**Adjusting strain along [100] under uniaxial stress to reach a target band gap in Cu2Ag2SO (Cmm2)**

At which strain along [100] under uniaxial stress does the band gap of Cu2Ag2SO (Cmm2) reach 0.54 eV, within 0.01 eV? We answer this with calculations using PBE in CP2K 2026.2. The available settings are -3, -2, -1 and 0 %. Values between them cannot be run.

We start at 0 %. The result is 0.60 eV. The result of the first run, made at the edge of the range of settings, was above the target. This leaves settings on one side only. Of these, -1 % is run next, with the result 0.57 eV. A straight line through the last two runs reaches the target at about -2.0 %. The nearest available setting is -2 %, and it gives 0.54 eV. The value is close enough to the target of 0.54 eV, so no further run is needed.